Choice of biaxial strain in the (001) plane for a required mean nearest-neighbour distance in AlGaAsP (Pmm2)

We need the biaxial strain in the (001) plane that brings the mean nearest-neighbour distance of AlGaAsP (Pmm2) to 2.3946 Å, within 0.0006 Å. Runs are made with PBEsol in VASP. Results can be obtained only for -0.5, 0, +0.5 and +1 %.

Run 1 at 0 % gives 2.3989 Å. The last result was too high. The next step follows because stretching a crystal usually moves its atoms apart. It is -0.5 %, which gives 2.3945 Å.

The result is close enough to 2.3946 Å. The search ends here, after two runs. By interpolation, the setting for exactly 2.3946 Å is about -0.489 %.